## Determination of the strain along [001] under uniaxial stress that yields a prescribed volume per atom in RbKNb2O6 (P4/mmm)

At which strain along [001] under uniaxial stress does the volume per atom of RbKNb2O6 (P4/mmm) come to 12.909 Å³, within 0.010 Å³? This is determined below with r2SCAN in the unnamed plane-wave code. The settings considered here are restricted to -1.6, -0.8, 0, +0.8 and +1.6 %.

The search is begun at 0 %, where 12.978 Å³ is found.

It is known that stretching a crystal usually gives it more volume. With the current value too high, the calculation was therefore repeated at −0.8 %, which yielded 12.909 Å³. This lies within the tolerance, and the search was concluded after two runs.